The task: find, among 12 crystals that contain lead, a crystal whose formation energy comes within 0.1000 eV/atom of −0.7603 eV/atom. CP2K computes one candidate after the other with PBE.

We already know the mean atomic mass for all candidates. Here are the values.

| candidate | structure | mean atomic mass (u) |
|---|---|---|
| Zn5PbS6 | P3m1 | 60.5 |
| Sn2Pb4TeSeS4 | Amm2 | 116.8 |
| SrTi2PbO6 | Pmn2_1 | 48.7 |
| Pb2SeS | Cm | 131.4 |
| SnPbP2 | P2/m | 97.0 |
| Nb6SiPb | Pm-3 | 99.1 |
| Zr2Pb2I3N3 | Pmm2 | 102.0 |
| ScTaGePb3 | C2 | 153.4 |
| SrZrTiPbO6 | I-4 | 53.0 |
| Sc2SiPb | Pmn2_1 | 81.3 |
| Hg3WPb3Sb2O14 | P321 | 81.5 |
| Sr2ZrPbO6 | P4mm | 57.0 |

Among crystals that contain lead, a higher mean atomic mass mostly goes with a higher formation energy, according to earlier results. The search uses this to pick its next candidate.

1. First up is SrZrTiPbO6, yielding −2.7988 eV/atom.
2. Since the value lies below the target, we choose Sn2Pb4TeSeS4 for its higher mean atomic mass, 116.8 u. Its result is −0.4704 eV/atom.
3. Drawing a straight line through the latest two points, we expect the target at a mean atomic mass of about 108.9 u. Zr2Pb2I3N3, with 102.0 u, is the nearest choice and returns −0.4133 eV/atom.
4. Zr2Pb2I3N3 goes the wrong way, which shows that the mean atomic mass alone does not decide the outcome. We carry on. Since the value lies above the target, we choose SnPbP2 for its lower mean atomic mass, 97.0 u. Its result is 0.0364 eV/atom.
5. Against expectation, SnPbP2 takes the result further from the target. The mean atomic mass clearly does not settle everything, and the search goes on. To bring the value down, we try Sc2SiPb, with a mean atomic mass of 81.3 u, which is lower. It returns −0.4785 eV/atom.
6. Too high. We turn to Zn5PbS6, whose mean atomic mass is lower at 60.5 u, and obtain −0.7277 eV/atom.

The result meets the target of −0.7603 eV/atom, so this crystal is the answer.